Here we search 8 crystals that contain tantalum for a formation energy of −0.387 eV/atom, allowing 0.030 eV/atom either way. Every calculation is an r2SCAN run in VASP 6.6.1, made for one candidate before moving on. Earlier calculations have provided the mean nearest-neighbour distance for every candidate. These are collected in the following table.

```
candidate   structure  mean nearest-neighbour distance (Å)
Ta4WN5          P-6m2                               2.2146
TaNbN              Cm                               2.1516
TaO2           rutile                               2.0014
TiTaSi2Ge2       F222                               2.5717
RbTaN2           R-3m                               2.3232
HfTaSiGe       P2_1/m                               2.5684
TaMo2Si5Ge         Cm                               2.6188
Ta2N            P-31m                               2.1490
```

In earlier results for crystals that contain tantalum, those with a larger mean nearest-neighbour distance have mostly had a higher formation energy, so we choose candidates with this in mind. For the first candidate, RbTaN2, we obtain a formation energy of −0.942 eV/atom. Since the value is too low, we choose HfTaSiGe, with a larger mean nearest-neighbour distance of 2.5684 Å, and obtain −0.494 eV/atom. The result is below the target. The next candidate should have a larger mean nearest-neighbour distance, and TaMo2Si5Ge, at 2.6188 Å, gives −0.346 eV/atom. Drawing a straight line through the two most recent results, we expect the target near a mean nearest-neighbour distance of 2.6048 Å. The closest remaining candidate is TiTaSi2Ge2, at 2.5717 Å, which yields −0.369 eV/atom. This is the crystal that meets the target of −0.387 eV/atom, and we stop after four runs.